Finding a crystal with a target maximum zone-centre phonon frequency without LO shift among crystals of space group P4/mmm that contain tin

Among 14 crystals of space group P4/mmm that contain tin, we search for one with a maximum zone-centre phonon frequency without LO shift of 339.51 cm⁻¹, within 20.00 cm⁻¹, calculating each candidate in turn with r2SCAN in the unnamed plane-wave code. Earlier calculations already give the bulk modulus of each candidate, listed below.

| candidate | bulk modulus (GPa) |
|---|---|
| KLaSn2O6 | 167.8 |
| ZnSnPF | 53.3 |
| CuSnPF | 77.2 |
| Ba2ZrSnO6 | 160.9 |
| Al7Sn | 77.5 |
| CaSn2PbO6 | 171.2 |
| Sn2SeS | 55.2 |
| CoNiSn2 | 135.7 |
| SrCaSn2O6 | 169.2 |
| BaCaSn2O6 | 164.4 |
| ZnCdSn2O4 | 125.2 |
| Ba3Hf2SnO9 | 166.9 |
| Ba3ZrSn2O9 | 159.9 |
| SrSn2PbO6 | 168.8 |

Earlier data on crystals of space group P4/mmm that contain tin suggest that the bulk modulus and the maximum zone-centre phonon frequency without LO shift rise together: a higher bulk modulus mostly comes with a higher maximum zone-centre phonon frequency without LO shift. The choice of candidates follows this.

For SrCaSn2O6, the first candidate, the calculation returns 808.95 cm⁻¹.

To bring the value down, we try Al7Sn, with a bulk modulus of 77.5 GPa, which is lower. It returns 328.01 cm⁻¹.

With that, the search finds its crystal and ends.